Using SevenNet-0 in SevenNet 0.13.0, we look for the biaxial strain in the (001) plane at which the volume per atom of TlPt5Si (P4/mmm) comes to 16.850 Å³, with a tolerance of 0.010 Å³. For this question, the available settings are 0, +0.75, +1.5 and +2.25 %, and we cannot compute any values in between.

We start at 0 % and obtain 16.718 Å³. The current value is too low, and stretching a crystal usually gives it more volume. The next setting is therefore +0.75 %. It returns 16.780 Å³. A straight line through the last two runs reaches the target at about +1.60 %. The nearest available setting is +1.5 %, which gives 16.846 Å³. This meets the target of 16.850 Å³ within the tolerance, and the search finishes after three runs.